Using UPET 0.3.1 with PET-OMAD-S, runs at several values of the strain along [001] under uniaxial stress are made until the transverse strain of AlP (zinc blende) is within 0.070 % of −0.289 %. Runs are available only at the following settings: -2, -1, +1 and +2 %.

The search starts at −1 %, which gives 0.350 %. Going to +1 % is the natural next step, because the value is too high and a crystal that is stretched in one direction usually shrinks across it. The run at +1 % gives −0.338 %. This is close enough to −0.289 %, so no further runs are needed. An interpolation between the runs puts the point of exactly −0.289 % at about +0.86 %.